## Searching crystals of space group I-4m2 for a chosen maximum zone-centre phonon frequency without LO shift

Among 13 crystals of space group I-4m2, we looked for a crystal whose maximum zone-centre phonon frequency without LO shift came to 224.46 cm⁻¹, to within 10.00 cm⁻¹, running PET-OMat-S in UPET for one candidate at a time.

Here is the volume per atom for each candidate, as known from earlier calculations.

```
candidate   volume per atom (Å³)
Pb5SeS4                    37.25
Ge5Sn2Pb3                  32.09
ScAlIn2N4                  11.63
GaIn2Sb2As                 32.02
CoNiCuMo                   12.03
ZnCd2SeS2                  25.16
AlB2Sb2P                   19.10
Al3Ga2As4N                 20.19
AlGa2P3                    20.87
Al3Sb2As                   27.88
CaMnFeP2                   14.71
Fe2CoNi                    11.29
ScInGeSe4                  24.80
```

Earlier results for crystals of space group I-4m2 showed that those with a larger volume per atom mostly had a lower maximum zone-centre phonon frequency without LO shift. We used that to guide the choice. We started with CoNiCuMo, which gave 258.69 cm⁻¹. The value was too high. Next came CaMnFeP2, a crystal with a larger volume per atom (14.71 Å³), and it gave 422.59 cm⁻¹. For CaMnFeP2 the value went the wrong way, which showed that volume per atom did not tell the whole story. The search continued. To bring the value down, the next pick had a larger volume per atom. It was ZnCd2SeS2, whose volume per atom was 25.16 Å³, and the result was 280.54 cm⁻¹. Joining the last two results with a straight line, we put the target at a volume per atom of roughly 29.29 Å³. We took Al3Sb2As, the closest one left at 27.88 Å³, and got 342.73 cm⁻¹. Al3Sb2As broke the rule of thumb and moved away from the target, so more than volume per atom was at play. The search went on. To bring the value down, the next pick had a larger volume per atom. It was Pb5SeS4, whose volume per atom was 37.25 Å³, and the result was 219.07 cm⁻¹. That matched 224.46 cm⁻¹, which made this the crystal we had been after.